### Which of the crystals of three elements has the required elastic constant C11?

The task is to find, among 13 crystals of three elements, a crystal whose elastic constant C11 is 411.0 GPa within 10.0 GPa. Each candidate is calculated in turn with MACE-MPA-0+D3(BJ), using MACE.

Earlier calculations have provided the mean nearest-neighbour distance for every candidate. These are collected in the following table.

| candidate | structure | mean nearest-neighbour distance (Å) |
|---|---|---|
| AlInBi2 | F-43m | 2.7967 |
| Li3SbO4 | P-43m | 2.0105 |
| ZnSn3O4 | P4mm | 2.1612 |
| Na3AsS4 | I-43m | 2.4348 |
| GeSn4Se10 | P-3m1 | 2.6940 |
| LiTaN2 | R-3m | 1.9158 |
| Cs2MnF6 | Fm-3m | 2.1553 |
| MgGeO3 | R-3c | 1.8029 |
| GaInSe2 | P-6m2 | 2.5552 |
| CaZrO3 | cubic perovskite | 2.2413 |
| ScGa3O6 | R3 | 1.9501 |
| NiIBr | R3m | 2.6037 |
| Si3Ge3N8 | R3 | 1.7689 |

Among crystals of three elements, a larger mean nearest-neighbour distance has mostly gone with a lower elastic constant C11 in earlier results, and this guides which candidate to try.

Starting with MgGeO3, the calculation gives 258.6 GPa. The result is below the target. The next candidate should have a smaller mean nearest-neighbour distance, and Si3Ge3N8, at 1.7689 Å, gives 410.1 GPa. That matches the target of 411.0 GPa, so this crystal is the one sought.